The aim is to find, among 15 films with (010) faces, a crystal whose ionisation energy is 6.12 eV to within 0.09 eV. Candidates were calculated one after another using PBE in GPAW 26.7.0. Structural relaxation was carried out beforehand with PBEsol, and the resulting structures were used without further change.

Values of the band gap from earlier calculations are available for all candidates and are shown in the table.

| candidate | crystal structure | film | band gap (eV) |
|---|---|---|---|
| BiSI(010) | Pnma | 4.2 Å | 2.4 |
| Hg2SeS(010) | Cm | 4.3 Å | 1.6 |
| Zn5SeS4(010) | Cm | 5.7 Å | 2.3 |
| In2SiSnO7(010) | Cm | 13.3 Å | 1.9 |
| SrCl2(010) | Pnnm | 6.6 Å | 5.2 |
| Hf2In2O7(010) | C2/m | 4.5 Å | 2.4 |
| AlB3As2P2(010) | Cm | 3.4 Å | 1.4 |
| MgCd3Se2S2(010) | Cm | 8.4 Å | 1.9 |
| In4SbAsP2(010) | Cm | 8.6 Å | 1.1 |
| Sb2Te2Se(010) | C2/m | 4.2 Å | 1.3 |
| GaAlAs2(010) | Cm | 4.0 Å | 1.8 |
| NaBiS2(010) | Fdd2 | 5.8 Å | 1.0 |
| Al6SbAsP4(010) | Cm | 11.9 Å | 0.6 |
| GaInAsP(010) | Cm | 6.1 Å | 0.4 |
| Ga3SbAs2(010) | Imm2 | 18.5 Å | 0.6 |

Among films with (010) faces, a larger band gap has in earlier results mostly gone together with a higher ionisation energy, and the search makes use of this.

For Sb2Te2Se(010), the first candidate, the calculated ionisation energy is 4.51 eV. To raise the result, a candidate with a larger band gap is needed. BiSI(010), at 2.4 eV, gives 6.11 eV. This crystal meets the target within the tolerance and is the one sought.